This section determines the strain along [11-20] under uniaxial stress for which the volume per atom of AlN (wurtzite) is 10.60 Å³ within 0.01 Å³. All runs use WC in SIESTA. Runs are available at 0, +1.2, +2.4 and +3.6 % and at no intermediate or further settings.

The first run, at +2.4 %, gives 10.66 Å³. So far the result is too high. From physics, stretching a crystal usually gives it more volume. Accordingly, 0 % was run next, and it gave 10.54 Å³. Drawing a straight line through the last two points puts the target near +1.2 %. The run at +1.2 %, the nearest available setting, gives 10.60 Å³. This is within the tolerance, so the search ends after three runs.